The target for CsGeCl3 (R3m) is a band gap of 1.482 eV, within 0.040 eV. The setting to find is the share of Cl replaced by Br, and SCAN calculations in GPAW are used for it. Relaxation of the structures was done separately, with r2SCAN. The available settings are 0, 33.3, 66.7 and 100 %, and no others.

Run one is at 33.3 % and yields 1.622 eV. That is too high. One run alone does not tell which way to go, so the next is at 100 %. It gives 1.455 eV. This meets the target, and we stop. By interpolation between the runs, the exact target of 1.482 eV would lie at about 89.2 %.